The aim is to find, among 11 crystals that contain silver, a crystal with an effective hole mass of 1.15 mₑ within 0.05 mₑ. Candidates are calculated one after another with PBE in VASP. These calculations start from structures that had already been relaxed with PBEsol. The band gap of each candidate is known from earlier calculations and is listed below.

| candidate | band gap (eV) |
|---|---|
| NbVAg6O8 (C2) | 0.95 |
| LiAgP2Se6 (C2) | 0.62 |
| NaAgCl2 (Amm2) | 1.69 |
| CuAgBr2 (R3m) | 0.46 |
| VAg3O4 (C2/c) | 0.86 |
| AgBiTeSe (R3m) | 0.57 |
| K4CuAgP2 (C2/m) | 1.18 |
| Cs2Ag2SiGeO6 (C2) | 1.62 |
| MgAg6Cl8 (Fm-3m) | 1.16 |
| Mg2Ag4SiGeTe8 (C2) | 0.42 |
| NbAg3O4 (C2/c) | 0.97 |

For crystals that contain silver, earlier results suggest that the band gap and the effective hole mass tend to rise together. Candidates with a larger band gap are therefore expected to have a larger effective hole mass. The first candidate is K4CuAgP2, and its effective hole mass comes out as 1.96 mₑ. To bring the value down, the search moves to a smaller band gap. With 0.57 eV, AgBiTeSe is chosen, and it gives 0.26 mₑ. A linear estimate from the last two results places the target near a band gap of 0.89 eV. The closest remaining candidate is VAg3O4 (0.86 eV), which yields 1.13 mₑ. With this result, the search has found its crystal after three runs.